We ask at which biaxial strain in the (001) plane the density of BaTiO3 (cubic perovskite) reaches 5.68 g/cm³, within 0.01 g/cm³, and answer this with calculations using PBE in VASP 6.6.1. We restrict the runs to 0, +1, +2 and +3 %, and no intermediate settings are computed.

The first run, at 0 %, gives 5.90 g/cm³. The value so far is too high. Since stretching a crystal usually lowers its density, the search moves to +2 %, which gives 5.75 g/cm³. From the last two runs, a linear estimate gives about +2.9 %. The nearest setting we can use is +3 %, which yields 5.68 g/cm³. With this result inside the tolerance, the search concludes.